**Screening crystals that contain molybdenum for a target effective hole mass**

Target: an effective hole mass of 0.86 mₑ, within 0.01 mₑ, among 12 crystals that contain molybdenum. Each candidate is calculated in turn with PBE in CP2K 2026.2. The underlying structures come from a prior relaxation with PBE+D3(BJ).

Earlier calculations provide the minimum direct gaps below for the candidates.

```
candidate         minimum direct gap (eV)
WMoTeSe3 (C2/m)                     1.008
W3MoSe8 (Pmm2)                      1.067
WMoTe2Se2 (Imm2)                    0.900
WMo3Se3S5 (Cm)                      1.413
WMoO4 (Cm)                          1.400
W2MoTeS5 (Cm)                       1.483
WMoS4 (Pmmn)                        1.494
W3MoSe8 (Imm2)                      1.188
W2MoSe2S4 (Cm)                      1.542
W3MoTe2Se6 (Pm)                     0.954
W3MoSeS7 (P3m1)                     1.539
WMoS4 (P-6m2)                       1.557
```

For crystals that contain molybdenum, earlier results show that a larger minimum direct gap mostly goes with a smaller effective hole mass, and the choice of candidates follows this.

The search begins with WMoO4, at 0.49 mₑ. Since the value falls short of the target, WMoTe2Se2 follows, with a smaller minimum direct gap (0.900 eV) and a result of 1.14 mₑ. A straight line through the last two points meets the target at a minimum direct gap of about 1.115 eV, so W3MoSe8 (Pmm2) (1.067 eV) is next. It gives 0.83 mₑ. A linear estimate from the last two results gives a minimum direct gap of about 1.051 eV. The closest remaining candidate, WMoTeSe3 at 1.008 eV, yields 1.03 mₑ. Of the values computed in four runs, the one for W3MoSe8 (Pmm2) (0.83 mₑ) came closest. By those results and the search rule, the wanted crystal should have a minimum direct gap between 1.008 eV and 1.067 eV. No untried candidate falls there, so the search ends without a result.